Among 15 crystals of three elements, we seek a formation energy of -1.128 eV/atom, within 0.080 eV/atom. Each trial is one PBEsol+D3(BJ) calculation in SIESTA 5.4.2. Below, mean nearest-neighbour distance for each candidate, taken from earlier calculations.

| candidate | structure | mean nearest-neighbour distance (Å) |
|---|---|---|
| LaLuO3 | P2_1/m | 2.2318 |
| BiSbSe2 | P3m1 | 2.8849 |
| Al2SeS | R3m | 2.3825 |
| NaCdF3 | cubic perovskite | 2.3498 |
| GeSnO4 | Pmmm | 1.9642 |
| Cd3Cl4F2 | I4/mmm | 2.3303 |
| GaCuS2 | I-42d | 2.2614 |
| Ga3AlAs4 | P-43m | 2.4458 |
| AlInP2 | R3m | 2.4010 |
| Si3Sn3N8 | Pm | 1.8251 |
| Ga7Sb4P3 | Imm2 | 2.4891 |
| MgSiP2 | I-42d | 2.3151 |
| Hg5SeS4 | I-4m2 | 2.5401 |
| Cd3TeS2 | P3m1 | 2.5461 |
| GaInN2 | P3m1 | 1.9933 |

Earlier results for crystals of three elements show that a larger mean nearest-neighbour distance mostly goes with a higher formation energy. This guides the choice. Calculating BiSbSe2 first yields a formation energy of -0.311 eV/atom. Too high, so the next pick has a smaller mean nearest-neighbour distance: Cd3TeS2, 2.5461 Å, giving -0.495 eV/atom. This is too high, so a crystal with a smaller mean nearest-neighbour distance comes next: Al2SeS, with a mean nearest-neighbour distance of 2.3825 Å. It gives -0.774 eV/atom. A straight line through the last two results puts the target at a mean nearest-neighbour distance of about 2.1749 Å. Of the crystals left, LaLuO3 comes nearest (2.2318 Å), and it gives -3.744 eV/atom. By a straight line through the last two points, the target needs a mean nearest-neighbour distance near 2.3645 Å. NaCdF3, with 2.3498 Å, is closest among the rest and yields -2.319 eV/atom. The results so far and the rule guiding the search place the mean nearest-neighbour distance of the wanted crystal between 2.3498 Å and 2.3825 Å. No untried candidate lies in this range, so the search ends without a match. The closest result was that of Al2SeS, at -0.774 eV/atom.